We searched 10 crystals that contain gallium for a formation energy of -3.454 eV/atom (tolerance 0.100 eV/atom), calculating one candidate after another with PBE+U in VASP 6.6.1.

For all candidates the mean atomic mass is already available:

| candidate | mean atomic mass (u) |
|---|---|
| Gd3Ga2Rh2 (Pbcm) | 116.7 |
| V2Ga2Sb2O9 (Pbam) | 41.9 |
| GdMn6GaGe5 (P6mm) | 70.8 |
| Eu5Zn2Ga7 (Cmcm) | 98.5 |
| Sr2MnGaF9 (P2_1) | 36.2 |
| Gd2Ga2Fe15C3 (R-3m) | 60.3 |
| Gd3MnGaS7 (P6_3) | 68.4 |
| Ba2GaCoO5 (Ima2) | 53.7 |
| Eu2Mn15Ga2C3 (R-3m) | 59.2 |
| Sr2GaFeF9 (P2_1) | 36.3 |

The choice is guided by earlier results for crystals that contain gallium: in these, a higher mean atomic mass usually comes with a higher formation energy.

1. First up is Gd3MnGaS7: its formation energy comes out at -1.818 eV/atom.
2. That is too high, so next is a crystal with a lower mean atomic mass: Sr2GaFeF9, at 36.3 u. It gives -3.450 eV/atom.

This meets the target of -3.454 eV/atom, so it is the crystal in question.